## Target density for TiVFe2 (P4/mmm): search over strain along [001] under uniaxial stress

For TiVFe2 (P4/mmm), the strain along [001] under uniaxial stress is varied until the density comes to 7.296 g/cm³ within 0.004 g/cm³. Runs use VASP with PBEsol. Only the settings 0, +1.2, +2.4 and +3.6 % are available for runs.

At 0 %, the first calculation gives 7.356 g/cm³. The current value is too high. Since stretching a crystal usually lowers its density, the next run uses +2.4 %, which gives 7.297 g/cm³. With this result inside the tolerance, the search for 7.296 g/cm³ is complete.